Target: a maximum zone-centre phonon frequency without LO shift of 484.2 cm⁻¹, within 40.0 cm⁻¹, among 11 crystals of space group I-4m2 that contain carbon. Calculations run one candidate at a time, with PET-OMAD-S in UPET. Known mean atomic mass of each candidate:

\begin{tabular}{lr}
\hline
candidate & mean atomic mass (u) \\
\hline
Y2H2C & 38.4 \\
Hf4CN2 & 107.7 \\
Sc2H2C & 20.8 \\
La2H2C & 58.4 \\
TiTaNb2C4 & 57.8 \\
ZrZnAgC2 & 57.7 \\
Ta3WSi4C8 & 58.4 \\
Ge4SnC & 70.2 \\
Ge3Sn5C2 & 83.5 \\
HfTaNb2C4 & 74.2 \\
Ti2Mo2CN & 52.3 \\
\hline
\end{tabular}

Among crystals of space group I-4m2 that contain carbon, a higher mean atomic mass has mostly gone with a lower maximum zone-centre phonon frequency without LO shift in earlier results, so that guides which candidate to try.

A first calculation for Y2H2C gives 1456.2 cm⁻¹. That is too high, so the next candidate should have a higher mean atomic mass: Ge3Sn5C2, with 83.5 u, which gives 490.6 cm⁻¹. This is the crystal sought, and the search ends.